Which pressure brings the lattice parameter c of Ru (hcp) to 4.288 Å, give or take 0.001 Å? The calculations below, done with EAM in LAMMPS, settle it. The available runs are at 0, 3, 6 and 9 GPa, and computing at any other setting was not possible.

A first run at 9 GPa yields 4.271 Å. Given that pressure usually shortens the lattice parameters and that the result is too low, 6 GPa is next. That run returned 4.275 Å.

Right direction, not far enough. Going further to 3 GPa gives 4.279 Å. Still short of the target after a step the right way, so the run goes on to 0 GPa. It gives 4.288 Å. With that, the target is met within tolerance and no further runs are needed.